The in-plane stress of Sc2Ga3InN6 (Pm) depends on the biaxial strain in the (010) plane, and the task is to find the setting at which it equals 3.734 GPa within 0.700 GPa. All calculations use PBEsol in VASP. The calculations are possible at the settings -1.5, -0.75, +0.75 and +1.5 % and at no others.

Starting at −1.5 %, the calculation returns −7.033 GPa. So far the value is too low. Since more stretching needs more tensile stress, the next setting should lie on the side that corrects this, and +0.75 % was chosen. It gave 3.275 GPa. This run, at +0.75 %, reaches the target with 3.275 GPa, and the search concludes after two runs.